Using GPAW with r2SCAN+D3(BJ), I determine at which strain along [001] under uniaxial stress the transverse strain of ZrTiTe4 (P2/m) is 0.425 %, to within 0.040 %. The protocol allows runs at -2, -1, +1 and +2 % and at no other settings.

Run 1 is at +1 %. It gives −0.214 %.

The result so far is too low. Since a crystal that is stretched in one direction usually shrinks across it, I move to −1 %, which gives 0.215 %.

A straight line through the last two runs reaches the target at about −2.0 %. The nearest available setting is −2 %, which gives 0.438 %.

With this the target is met, and I close the search after three runs.